The volume per atom of Al2Ga4As3P3 (P3m1) should come to 21.461 Å³, within 0.010 Å³. The question is which strain along [11-20] under uniaxial stress achieves this. Runs with PET-OMat-S+D3(BJ) in UPET are used to find out. Settings are fixed in advance. They are -1, -0.5, 0, +0.5 and +1 %, and runs are possible at these only.

The opening run uses +1 %. It yields 21.629 Å³. The value so far is too high. It is known that stretching a crystal usually gives it more volume. The next setting is therefore +0.5 %. It gives 21.574 Å³. A linear estimate from the last two runs points to about -0.53 %. The closest setting that can be used is -0.5 %. The result there is 21.462 Å³. This is within the tolerance. The search ends.